### Screening crystals of 5 elements by effective electron mass

The task: among 9 crystals of 5 elements, find one with an effective electron mass of 0.550 mₑ, within 0.060 mₑ. Each candidate is calculated in turn with PBEsol in GPAW 26.7.0.

Earlier calculations give the band gap of each candidate. The table lists them.

```
candidate,band gap (eV)
Ca2MgBi2H4O10 (P-1),1.451
SiGe2CN4O2 (P1),3.502
BaMgWMoO8 (I-4),3.156
Mg2ZnCdS2O2 (Pm),1.223
CdCu2SiSe2S2 (Fmm2),0.713
Al3GaTe2Se2S2 (P1),1.748
ZnInCdCuS4 (I-4),0.519
BaSrWMoO8 (I-4),3.946
Mn2BiSbSe4I2 (Cm),0.316
```

The choice is guided by earlier results. In crystals of 5 elements, a larger band gap mostly comes with a larger effective electron mass.

First up: CdCu2SiSe2S2, with an effective electron mass of 0.125 mₑ. Too low. We move to a larger band gap and pick Al3GaTe2Se2S2 (1.748 eV). The result is 0.347 mₑ. The value is below the target. Next is SiGe2CN4O2, with a larger band gap of 3.502 eV. It gives 0.580 mₑ. That is close enough to 0.550 mₑ. The search ends after three runs.